# Finding the strain along a shortest lattice vector under uniaxial stress that gives B2PN (single layer) the wanted minimum direct gap

We looked for the strain along a shortest lattice vector under uniaxial stress at which the minimum direct gap of B2PN (single layer) comes to 2.53 eV, give or take 0.03 eV. All runs were done with LAK in VASP 6.6.1. All geometries were relaxed with PBE first, and the values here were calculated on those. Runs exist for -1.6, -0.8, 0, +0.8 and +1.6 % and for no other settings.

The search begins at 0 %, with a result of 2.21 eV. This is too low. A single run can't tell us which way to move, so the next run is at -0.8 %, giving 2.04 eV. From the last two runs, a linear estimate gives roughly +1.51 %. The next run is at +1.6 %, the nearest available, and gives 2.51 eV. It is within the tolerance, so the search is done after three runs.